A screen of crystals of space group P-3m1 for a desired formation energy

Which of 10 crystals of space group P-3m1 reaches a formation energy of −0.2613 eV/atom, within 0.0600 eV/atom? To answer this, the formation energy is calculated with PBE in GPAW, one candidate after another. Each candidate's mean atomic mass is available beforehand and is given in the following table.

```
candidate   mean atomic mass (u)
Li2CeAs2                   60.77
TaMoC2                     75.23
Ni2Ge3                     67.06
YSc2N3                     36.81
Ge2SnTe3                  107.80
HfTi2N3                    52.71
MnCo2RuSi2                 55.01
KAgBr2                     76.69
FeNi2Pt                    92.08
CsLi3S2                    36.31
```

Earlier results for crystals of space group P-3m1 show that those with a higher mean atomic mass mostly have a higher formation energy, and this trend guides the choice of candidates.

The search opens with YSc2N3, for which the formation energy comes to −1.8016 eV/atom.

This falls short of the target, and the search therefore turns to a crystal with a higher mean atomic mass, namely FeNi2Pt (92.08 u). Its result is −0.0135 eV/atom.

A linear estimate based on the last two results suggests a mean atomic mass of about 84.42 u. Of the remaining crystals, KAgBr2 (76.69 u) lies nearest to this, and its result is −1.0744 eV/atom.

Across the three runs carried out, no crystal met the requirement. The guiding rule and the values already obtained indicate that the desired mean atomic mass should lie between 76.69 u and 92.08 u, and because none of the untried candidates falls inside these bounds, the search was brought to an end. The nearest value was found for FeNi2Pt, namely −0.0135 eV/atom.